The task is to find, among 14 crystals that contain phosphorus, a crystal with a band gap of 0.616 eV, within 0.100 eV. We calculate the band gap for one candidate after another, with HSE06 in VASP 6.6.1. All structures had first been relaxed with PBEsol, and the calculations were then done on those structures. Each candidate comes with a known mean atomic mass, listed here.

```
candidate,structure,mean atomic mass (u)
CdGeAsP,P1,73
GaAlP2,Pm,40
TaVP2O10,Cm,32
AlGa3P4,P-43m,45
CaZn2P2,P-3m1,47
AlGa2InSb2AsP,Cm,79
Ta4NbP5,P-6m2,97
Ga4In2Sb4AsP,P3m1,92
Ga5AsP4,Cm,55
In8AsP7,Fmm2,76
Ba4Mg2P3Cl3,C2/m,66
Ga4SbP3,Amm2,62
GaPO4,C222_1,27
GaIn3P4,Pmm2,67
```

To choose among the candidates, we use a trend seen in earlier results for crystals that contain phosphorus: those with a higher mean atomic mass mostly show a smaller band gap. The calculation for Ga4SbP3 comes first and gives 0.867 eV. Since the value is too high, the next candidate should have a higher mean atomic mass. We take Ba4Mg2P3Cl3, with 66 u, which gives 0.678 eV. The result lies within the tolerance, which makes this the crystal sought. No further candidates need to be checked.